The aim is to find which of 11 films with (100) faces has an electron affinity of 4.460 eV, within 0.200 eV, calculating one candidate at a time with HSE06@PBE in GPAW 26.7.0. Before these calculations, all structures were relaxed with PBE. Each candidate's band gap, taken from earlier calculations, appears in the following table.

```json
[
  {"candidate": "SrAgSeF(100)", "crystal structure": "P4/nmm", "film": "10.5 Å", "band gap (eV)": 1.6},
  {"candidate": "Si2Ge3Sn(100)", "crystal structure": "I-4m2", "film": "4.1 Å, H-capped", "band gap (eV)": 2.1},
  {"candidate": "AlGa2SbAs2(100)", "crystal structure": "I-4m2", "film": "4.2 Å", "band gap (eV)": 1.6},
  {"candidate": "ZrGeO4(100)", "crystal structure": "Cmmm", "film": "9.9 Å", "band gap (eV)": 2.2},
  {"candidate": "ZnSnO3(100)", "crystal structure": "C2/m", "film": "18.9 Å", "band gap (eV)": 2.3},
  {"candidate": "GaTlTeSe(100)", "crystal structure": "P4/mbm", "film": "8.5 Å", "band gap (eV)": 1.2},
  {"candidate": "GaIn2N3(100)", "crystal structure": "Cmc2_1", "film": "15.6 Å", "band gap (eV)": 1.2},
  {"candidate": "BaClF(100)", "crystal structure": "P4/nmm", "film": "6.6 Å", "band gap (eV)": 6.0},
  {"candidate": "MgF2(100)", "crystal structure": "–", "film": "9 Å, F at the surface", "band gap (eV)": 8.6},
  {"candidate": "KClO3(100)", "crystal structure": "Pnma", "film": "6.9 Å", "band gap (eV)": 6.9},
  {"candidate": "Ge4Se5S3(100)", "crystal structure": "C2", "film": "5.1 Å", "band gap (eV)": 1.4}
]
```

Guiding the choice is a rule from earlier results for films with (100) faces: as band gap rises, electron affinity mostly falls.

For the first candidate, KClO3(100), the electron affinity comes out at 0.777 eV.

The value lies below the target. A candidate with a smaller band gap is needed. Ge4Se5S3(100), at 1.4 eV, gives 4.346 eV.

The search is complete after two runs, since this crystal meets the target.